# Adjusting biaxial strain in the (010) plane to reach a target volume per atom for MgSiO3 (C2/c)

At which biaxial strain in the (010) plane does the volume per atom of MgSiO3 (C2/c) reach 10.608 Å³, within 0.010 Å³? I answer this with PBE calculations in VASP. In this workflow I am limited to the settings -1, -0.5, 0, +0.5 and +1 %.

At -0.5 %, the first calculation yields 10.408 Å³. The value so far is too low. Since stretching a crystal usually gives it more volume, I moved to +0.5 %, which gave 10.541 Å³. From the last two runs, a linear estimate gives roughly +1.00 %. I use +1 %, as close as the settings allow, and get 10.609 Å³. The value is within the tolerance, which completes the search in three runs.